### What share of Se replaced by S gives WMoSe4 (single layer) the wanted lattice parameter a

Question: at which share of Se replaced by S does the lattice parameter a of WMoSe4 (single layer) reach 3.1286 Å, within 0.0090 Å? I answer it with Stillinger-Weber calculations in LAMMPS 22 Jul 2025. Runs are possible at 0, 37.5, 62.5, 75 and 100 % only, so I have to work with those points.

The first setting I try is 37.5 %. Result: 3.2359 Å.

The value is above the target, but one point is not enough to know which way to go. At 62.5 % I get 3.1920 Å.

From a straight line through the last two runs the target should lie at about 99 %. At 100 %, the closest I can use, I get 3.1233 Å.

Close enough to 3.1286 Å. I stop the search after three runs.